## Determination of the biaxial strain in the (0001) plane at which Nb6CN2 (P-3m1) reaches a specified density

The question addressed here is what biaxial strain in the (0001) plane gives Nb6CN2 (P-3m1) a density of 8.15 g/cm³, within 0.02 g/cm³. It is answered by a sequence of PBEsol calculations in GPAW. Calculations are available only at the following settings: -3, -2, -1 and 0 %.

At -3 %, the initial calculation yields 8.46 g/cm³. So far the result is too high. It is known that stretching a crystal usually lowers its density. The search therefore moves to -1 %, which yields 8.27 g/cm³. The straight line defined by the last two runs meets the target at approximately +0.3 %. The next run is therefore made at 0 %, the nearest available setting, giving 8.16 g/cm³. This value meets the target of 8.15 g/cm³ within the tolerance, which concludes the search.